Search over strain along [100] under uniaxial stress for SiO2 (C2), target volume per atom 17.122 Å³ within 0.020 Å³, using Vashishta in LAMMPS. Choice of setting is restricted to -1, 0, +1 and +2 %.

Start at 0 %, giving 16.898 Å³. The result so far is too low, and stretching a crystal usually gives it more volume. +2 % is therefore next and gives 17.132 Å³. This lies within tolerance. No further runs are needed.